# Search for the strain along [11-20] under uniaxial stress at which ZnCd2SeS2 (P3m1) reaches a given band gap

Goal: a band gap of 0.917 eV for ZnCd2SeS2 (P3m1), within 0.006 eV, by varying the strain along [11-20] under uniaxial stress. All runs use PBE in Quantum ESPRESSO. Runs are possible only at 0, +1.2, +2.4 and +3.6 %.

The first run, at 0 %, gives 0.999 eV.

The first run used an end of the available range and gave a value above the target. Only settings on one side remain, so +1.2 % is run next. It gives 0.967 eV.

The linear estimate from the last two runs is about +3.1 %. The next run uses the nearest available setting, +3.6 %, and gives 0.904 eV.

The target is bracketed by +1.2 % and +3.6 %. A run at +2.4 %, in between, gives 0.933 eV.

The search ends without a match: the results for +2.4 % and +3.6 %, adjacent settings, lie on either side of 0.917 eV, yet both miss the tolerance. +3.6 % comes closest, giving 0.904 eV. Interpolating linearly between them gives about +3.1 %.